The strain along [001] under uniaxial stress is sought at which the transverse strain of LaB6 (Pm-3m) comes to 0.08 %, within 0.01 %. The transverse strain is calculated with PBEsol in Quantum ESPRESSO 7.5. Runs can be made only at -1.5, -0.75, +0.75 and +1.5 %.

First result, at +1.5 %, is -0.07 %. The value is too low. Given that a crystal that is stretched in one direction usually shrinks across it, the appropriate next setting is +0.75 %. The run with +0.75 % gives -0.04 %. By a straight line through the last two points, the target lies at about -2.25 %. Next run at -1.5 %, the nearest possible setting, gives 0.08 %. The target is 0.08 %, and this result is within the tolerance. Total: three runs.

Summary of runs in the sequence carried out:

```
strain (%)	transverse strain (%)
1.5	-0.07
0.75	-0.04
-1.5	0.08
```